The goal is to find, among 9 crystals that contain rubidium, one with a minimum direct gap of 2.323 eV to within 0.200 eV. We compute the minimum direct gap candidate by candidate, using PW91 in GPAW. For the structures, we used ones already relaxed with PBEsol, a separate method from the one used here.

Already known for each candidate is its mean atomic mass, shown below.

| candidate | structure | mean atomic mass (u) |
|---|---|---|
| CsRbZrCl6 | F-43m | 58.03 |
| CsRbTiCl6 | F-43m | 53.22 |
| CsRbSnCl6 | F-43m | 61.09 |
| RbAlO2 | Fd-3m | 36.11 |
| CsRbPbCl6 | F-43m | 70.92 |
| RbBe2BO3F2 | R32 | 22.26 |
| RbMgF3 | cubic perovskite | 33.35 |
| RbLiMgF4 | P4/mmm | 27.53 |
| Rb2MgC2O6 | R-3m | 28.66 |

Earlier results for crystals that contain rubidium show that those with a higher mean atomic mass mostly have a smaller minimum direct gap, so we use that to choose. The first candidate is Rb2MgC2O6, and it gives 4.253 eV. The value is too high. A crystal with a higher mean atomic mass is taken next, RbAlO2 (36.11 u), and gives 3.528 eV. A linear estimate from the last two results suggests a mean atomic mass of roughly 48.49 u. The nearest remaining candidate is CsRbTiCl6, with 53.22 u, and it gives 2.237 eV. Here we have it: this crystal is the one we wanted.